Searching cadmium-doped crystals for a chosen substitution energy

To find which of 10 cadmium-doped crystals reached a substitution energy of 0.493 eV, within 0.050 eV, candidates were calculated singly with PET-MAD-S 1.6 in UPET. For each candidate, the distance to the site's neighbours was known from previous calculations. These values are collected in the following table.

| candidate | crystal structure | defect | mean distance to neighbours (Å) |
|---|---|---|---|
| PtN2 | Pa-3 | Cd-doped, cell of 48 atoms | 2.21 |
| Al3Ag | C2/m | Cd-doped, cell of 36 atoms | 2.88 |
| In3Sb2P | P3m1 | Cd-doped, cell of 24 atoms | 2.70 |
| Al3In | I4/mmm | Cd-doped, cell of 32 atoms | 3.01 |
| AuPd | R-3m | Cd-doped, +0.8% biaxial strain in the (0001) plane, cell of 32 atoms | 2.83 |
| In2SbP | R3m | Cd-doped, cell of 28 atoms | 2.68 |
| Al3GaAsP3 | Pmm2 | Cd-doped, cell of 32 atoms | 2.52 |
| LaAl2Ge2 | P-3m1 | Cd-doped, cell of 30 atoms | 2.69 |
| AlGaInSb3 | P3m1 | Cd-doped, +1% biaxial strain in the (0001) plane, cell of 24 atoms | 2.78 |
| YCu | CsCl type | Cd-doped, cell of 32 atoms | 3.11 |

Previous calculations on cadmium-doped crystals had shown a tendency for the substitution energy to be lower when the distance to the site's neighbours was larger. That tendency guided which candidate came next.

Cd-doped AuPd was calculated first. Its substitution energy came to -1.077 eV. Since the value was below the target, Cd-doped Al3GaAsP3 was tried next, with a smaller distance to the site's neighbours of 2.52 Å. The result was 1.191 eV. Fitting a straight line to the two latest results gave a distance to the site's neighbours of about 2.62 Å. The nearest remaining candidate, Cd-doped In2SbP with 2.68 Å, yielded 0.493 eV. That was close enough to 0.493 eV, so this crystal was the one the search had been looking for. It took three runs.